**Matching a required change in volume per atom among point defects in crystals that contain tin**

Among 15 point defects in crystals that contain tin, which one reaches a change in volume per atom of −2.626 % within 0.200 %? PBE+D3(BJ) calculations in VASP 6.6.1 test one candidate at a time. The table gives the distance to the site's neighbours of the candidates, known from earlier calculations.

```
candidate   crystal structure                                              defect  mean distance to neighbours (Å)
Ti2Sn2SeS7               P3m1                          Al-doped, cell of 36 atoms                           2.4197
HfSnSe4                 P-3m1                           S-doped, cell of 24 atoms                           2.5498
PtSnS4                   P2/m  12.5% As, −2.25% biaxial strain in the (001) plane                           2.6463
ReSnS4                  P-6m2                          Cl-doped, cell of 24 atoms                           2.6830
TiSn2SeS5                P3m1                          Cl-doped, cell of 36 atoms                           2.7301
HfSnTeSe3                P3m1                                            16.7% Cl                           2.8753
SnSe2               CdI2 type                          Ge-doped, cell of 27 atoms                           2.6165
ReSnSeS3                 P3m1                          Ta-doped, cell of 24 atoms                           2.5108
PtSnSe2S2                P3m1                          Bi-doped, cell of 36 atoms                           2.7367
Pt2SnSe6                P-3m1                           P-doped, cell of 36 atoms                           2.4079
Sn3PbO4                  P4mm                                            8.33% Ga                           2.1912
WSnSeS3                  P3m1                           P-doped, cell of 24 atoms                           2.4541
ReMoSn2S8                Pmm2                          Bi-doped, cell of 24 atoms                           2.7370
SnPb2I6                  P3m1                          Al-doped, cell of 36 atoms                           2.9716
NbSnS4                  P-3m1                          Te-doped, cell of 24 atoms                           2.8187
```

Earlier results for point defects in crystals that contain tin show that those with a larger distance to the site's neighbours mostly have a larger change in volume per atom. This guides the choice among the candidates.

1. For the first candidate, P-doped Pt2SnSe6, the change in volume per atom comes out as −0.661 %.
2. This is too high, so the next candidate has a smaller distance to the site's neighbours: Sn3PbO4 with 8.33% Ga, at 2.1912 Å. It gives −2.609 %.

This is the crystal that was looked for, and the search stops here.